Using VASP 6.6.1 with r2SCAN, the mean nearest-neighbour distance was computed candidate by candidate to find which of 14 crystals of space group Cm that contain arsenic comes to 2.67 Å within 0.01 Å.

Each candidate's mean atomic mass, known before the search, is shown below.

| candidate | mean atomic mass (u) |
|---|---|
| Al2InAsP2 | 50.94 |
| Nb3AsP2 | 69.26 |
| GaIn4BAs3P3 | 71.46 |
| MgVAsO6 | 27.35 |
| Al4GaSb3As2 | 69.28 |
| Al2In4As3P3 | 69.24 |
| AlGa2InSbAs3 | 78.47 |
| Tl3AsSeS2 | 118.74 |
| Al2Ga2As3P | 56.14 |
| In6Sb5As | 114.39 |
| Al5GaAs2P4 | 39.86 |
| Ge2As2Te3S2 | 82.45 |
| Al3GaIn2Sb2As4 | 76.96 |
| Ga3SbAsP | 72.80 |

In earlier results for crystals of space group Cm that contain arsenic, a higher mean atomic mass usually came with a larger mean nearest-neighbour distance. Candidates were selected with this in mind.

Calculation starts with GaIn4BAs3P3, which gives 2.33 Å.

Since the value is below the target, the next choice is In6Sb5As, whose mean atomic mass is higher at 114.39 u. The result is 2.78 Å.

As the value is above the target, Ge2As2Te3S2 is chosen next for its lower mean atomic mass of 82.45 u, and it gives 2.49 Å.

Based on the results so far and the rule guiding the search, the sought crystal should have a mean atomic mass between 82.45 u and 114.39 u. None of the untried candidates falls in this interval, so the search ended without a match after three runs. The closest result was that of In6Sb5As, at 2.78 Å.